# Finding the strain along [001] under uniaxial stress that gives NiCu2PbS4 (I-4) a chosen volume per atom

We want the strain along [001] under uniaxial stress at which NiCu2PbS4 (I-4) has a volume per atom of 20.10 Å³, give or take 0.01 Å³, and find it with SevenNet-0 in SevenNet. The runs are restricted to -1.6, -0.8, 0, +0.8 and +1.6 %. No other settings can be used.

The first run, at +0.8 %, gives 20.13 Å³.

The value so far is too high. Since stretching a crystal usually gives it more volume, the next run moves to 0 %, which gives 20.10 Å³.

The result lies within the tolerance, which ends the search after two runs.